### The minimum direct gap of crystals that contain germanium and a search for a target value

We search 16 crystals that contain germanium for one with a minimum direct gap of 1.245 eV. A deviation of up to 0.030 eV is accepted. Each candidate is calculated in turn with LDA in GPAW with local orbitals. The geometries come from an earlier relaxation with rev-vdW-DF2, a separate method. The mean atomic mass of all candidates is already available. It is listed below.

```json
[
  {"candidate": "ScGe2SbS5 (P3m1)", "mean atomic mass (u)": 52.5},
  {"candidate": "MgGeO2 (Pnma)", "mean atomic mass (u)": 32.2},
  {"candidate": "GeBi2Sb2Te7 (P-3m1)", "mean atomic mass (u)": 135.6},
  {"candidate": "GeS (Pnma)", "mean atomic mass (u)": 52.3},
  {"candidate": "Ge5Sn3Se5S3 (Pm)", "mean atomic mass (u)": 75.6},
  {"candidate": "Ge2As2Te5 (P-3m1)", "mean atomic mass (u)": 103.7},
  {"candidate": "GeSnSe2 (Pmc2_1)", "mean atomic mass (u)": 87.3},
  {"candidate": "MgCdGe2O4 (P4mm)", "mean atomic mass (u)": 43.2},
  {"candidate": "ScGe2BiS5 (P3m1)", "mean atomic mass (u)": 62.2},
  {"candidate": "AlGe2BiS5 (P3m1)", "mean atomic mass (u)": 60.2},
  {"candidate": "GeC (P6_3/mmc)", "mean atomic mass (u)": 42.3},
  {"candidate": "Sc2Ge2S5 (P-3m1)", "mean atomic mass (u)": 43.9},
  {"candidate": "CdGeO2 (Pnma)", "mean atomic mass (u)": 54.3},
  {"candidate": "Ge4TeSeS2 (Pm)", "mean atomic mass (u)": 70.2},
  {"candidate": "Ge2SeS (Pmc2_1)", "mean atomic mass (u)": 64.1},
  {"candidate": "Sc2Ge2Te5 (P-3m1)", "mean atomic mass (u)": 97.0}
]
```

Earlier results for crystals that contain germanium show a pattern. Those with a higher mean atomic mass mostly have a smaller minimum direct gap. This guides our choice among them. First, Ge2As2Te5 is calculated. Its minimum direct gap is 0.390 eV. The result is too low. The search moves to a lower mean atomic mass. The next candidate is Sc2Ge2S5, at 43.9 u. It yields 0.896 eV. The value lies below the target. So the next candidate should have a lower mean atomic mass. We take MgGeO2, whose mean atomic mass is 32.2 u. The result is 1.247 eV. This value is close enough to 1.245 eV. The search is complete after three runs.